Our target is a lattice parameter a of 4.3548 Å for SnSbCl (P3m1), within 0.0070 Å. We vary the pressure and calculate each setting with rVV10 in VASP. At present the workflow accepts just the settings 0, 2, 4 and 6 GPa.

We start at 6 GPa and get 4.3210 Å.
The last run leaves the value too low. It is known that pressure usually shortens the lattice parameters. Accordingly, the next run takes 2 GPa, giving 4.4004 Å.
Drawing a straight line through the last two results, we expect the target at about 4.3 GPa. The closest setting we can use is 4 GPa, which gives 4.3549 Å.
This lies within the tolerance, and the search closes after three runs.